We want to find, among 14 crystals that contain silver, a crystal with a formation energy of -1.377 eV/atom, allowing 0.060 eV/atom either way. The formation energy is calculated one candidate after another with PBEsol in VASP. We begin with the mean atomic mass, already known for each candidate and collected in the table.

```
candidate   structure  mean atomic mass (u)
Cu4AgRh          R-3m                  77.5
Co2Cu3Ag           Pm                  69.4
CuAg4AuSn4         Pm                 116.7
Ba2LaAg3O7       Pmmm                  65.3
Ag2SiSn        Pmn2_1                  90.6
AgHgPS3            Cc                  72.6
AgAuTe4          P2/c                 135.9
ZnAg2SnS4       I-42m                  66.0
Mg4Ni3Ag         Cmmm                  47.6
CuAgS            Cmcm                  67.8
VAgS3             R3c                  51.0
Al4AgAu          Cccm                  68.8
Li2AgSn2     I4_1/amd                  71.8
TiCu2Ag         F-43m                  70.7
```

Earlier results give a useful hint here. For crystals that contain silver, a higher mean atomic mass mostly goes together with a higher formation energy, so we can use the mean atomic mass of each candidate to guide the choice. First we calculate CuAg4AuSn4 and obtain a formation energy of 0.032 eV/atom. We are above the target and therefore move to a lower mean atomic mass. For Ba2LaAg3O7, at 65.3 u, we find -1.629 eV/atom. A straight line through the last two results puts the target at a mean atomic mass of about 73.1 u. Of the candidates left, AgHgPS3 comes nearest with 72.6 u, and it gives -0.168 eV/atom. A linear estimate from the last two points places the target at a mean atomic mass of roughly 66.6 u. We therefore take ZnAg2SnS4 (66.0 u), the nearest of those left, and obtain -0.379 eV/atom. We now check whether any candidate remains worth computing. The results collected so far, interpreted through the rule that guided the search, indicate that the wanted crystal has a mean atomic mass between 65.3 u and 66.0 u. Among the untried candidates there is none with a mean atomic mass in that range, so the search for -1.377 eV/atom ends here after four runs. The closest value we reached was -1.629 eV/atom, belonging to Ba2LaAg3O7.